For Ga6InAs7 (R3m), the biaxial strain in the (11-20) plane is varied until the strain normal to the plane reaches -0.4 % within 0.1 %. Each run is a PBEsol calculation in VASP. Results are available for -1.6, -0.8, +0.8 and +1.6 %, and nowhere in between.

The first run, at -0.8 %, gives 0.5 %. The value so far is too high. Since a crystal that is stretched in a plane usually gets thinner across it, the next run uses +0.8 %, which gives -0.5 %. With the target of -0.4 % met within the tolerance, the search ends.